The aim here is to find the thickness of a film with (11-20) faces at which the minimum direct gap of BN (wurtzite) reaches 3.931 eV, to within 0.030 eV. This was done with calculations using PBE in GPAW 26.7.0. The geometries come from an earlier relaxation with LDA. In practice, runs were possible at the following settings and no others: 3.8, 5.1, 6.4 and 7.7 Å.

The search began with a run at 6.4 Å, giving 4.024 eV. This is too high. One result is not enough to tell which way to move, so a second run was done at 7.7 Å, and it gives 4.288 eV. The last step went the wrong way, so the next run was on the other side, at 5.1 Å. It gives 3.937 eV. This is close enough to 3.931 eV to meet the tolerance, and so the search ended.